We want the lattice parameter c of GaBN2 (P-6m2) to equal 6.37 Å, within 0.04 Å. The setting we vary is the pressure. Each run is a PET-MAD-S 1.6+D3(BJ) calculation in UPET. Only the following settings can be chosen for a run: 0, 1, 2, 3 and 4 GPa.

Our starting point is 1 GPa. There the calculation gives 6.60 Å. The current value is too high. Here the physics helps, since pressure usually shortens the lattice parameters. The next setting is therefore 2 GPa. It gives 6.37 Å. We have hit the target within the tolerance. The search is over.